## Search over biaxial strain in the (0001) plane for the target mean nearest-neighbour distance of MoN (P6_3/mmc)

The aim here is to find the biaxial strain in the (0001) plane at which MoN (P6_3/mmc) has a mean nearest-neighbour distance of 2.152 Å, to within 0.001 Å. The runs were done with PBEsol in the unnamed code. Bear in mind that we can only look at -0.8, 0, +0.8 and +1.6 %, since those are the settings for which runs can be done here.

The search begins at 0 %, which gives 2.146 Å. The value so far is too low. Since stretching a crystal usually moves its atoms apart, the next setting to try is +0.8 %, which gives 2.152 Å. That is close enough to the target of 2.152 Å, and the search ends.